Finding a wanted minimum direct gap among crystals of space group I4mm

Among 9 crystals of space group I4mm, we look for a minimum direct gap of 1.9 eV, give or take 0.1 eV. The candidates are calculated one after another using PBEsol in Quantum ESPRESSO 7.5. The table below lists the formation energy for every candidate, taken from earlier calculations.

| candidate | formation energy (eV/atom) |
|---|---|
| YAlGaN3 | -0.9175 |
| Sr2ZrTi2SnPb2O12 | -2.6223 |
| Ba3HfGeO7 | -2.8530 |
| CaLaAlO4 | -3.2869 |
| BaSrTi2O6 | -3.2442 |
| WSnO5 | -1.7358 |
| Sr3NbGaO7 | -2.7822 |
| Sc3Al3InN7 | -1.3476 |
| Ca4SbPO | -1.7043 |

Among crystals of space group I4mm, a higher formation energy has mostly gone with a smaller minimum direct gap in earlier results, which helps us decide what to try. For Ba3HfGeO7, the first candidate, we obtain 2.8 eV. Too high. We move to Ca4SbPO, whose formation energy is higher at -1.7043 eV/atom, and get 1.2 eV. We need to go up, so we try a lower formation energy: Sr2ZrTi2SnPb2O12 at -2.6223 eV/atom, which gives 1.8 eV. This crystal is the one we were looking for, and the search stops here.